**Matching a target density among crystals that contain aluminium**

Here we search 12 crystals that contain aluminium for a density of 6.3 g/cm³, to within 0.3 g/cm³. Each candidate is calculated in turn with PBE, using VASP. The table below gives the known mean atomic mass of each candidate.

```
candidate  structure  mean atomic mass (u)
AlIr       rock salt                109.60
Zr3AlN3       P6_3/m                 48.95
Al2GaSb3       P-4m2                 81.49
Ta2AlN3         P3m1                 71.82
Al2Ge3B3N     P4/mmm                 35.37
GaAlN2        Pmc2_1                 31.18
Al3O2           R-3m                 22.59
Al2Cu             Cm                 39.17
Al3P2          P-6m2                 28.58
VAl3F           Immm                 30.18
Al2Os         I4/mmm                 81.40
AlGa3Sb2       P-4m2                 79.95
```

Previous results for crystals that contain aluminium point to a simple pattern. Where the mean atomic mass is higher, the density is mostly higher as well, and the search follows that.

First up is VAl3F, which gives 3.3 g/cm³. That is too low, so a crystal with a higher mean atomic mass is next: Zr3AlN3, whose mean atomic mass is 48.95 u. It gives 6.1 g/cm³. This crystal meets the target, so the search is done.